Search over biaxial strain in the (0001) plane for Sc4AlN5 (R-3m), target density 4.267 g/cm³ within 0.020 g/cm³, using PET-OMAD-S in UPET. Only -2.4, -1.2, 0, +1.2 and +2.4 % are available as settings.

Run 1, at 0 %, gives 4.353 g/cm³. Because stretching a crystal usually lowers its density and the current value is too high, +1.2 % is tried next. It gives 4.271 g/cm³. That meets the target of 4.267 g/cm³ within tolerance after two runs. Search complete.